For TiSi3O8 (P3m1), the share of Si replaced by Sn was sought at which the mean nearest-neighbour distance equalled 1.66 Å to within 0.01 Å. The mean nearest-neighbour distance was calculated with r2SCAN using the unnamed plane-wave code. Runs were possible only at the following settings: 0, 33.3, 66.7 and 100 %.

Starting at 66.7 %, the calculation gave a value of 1.74 Å.

This was higher than the target. A single result did not show in which direction to move, so the calculation was repeated at 33.3 %, which gave 1.66 Å. The search was completed at 33.3 %, where the value of 1.66 Å met the target.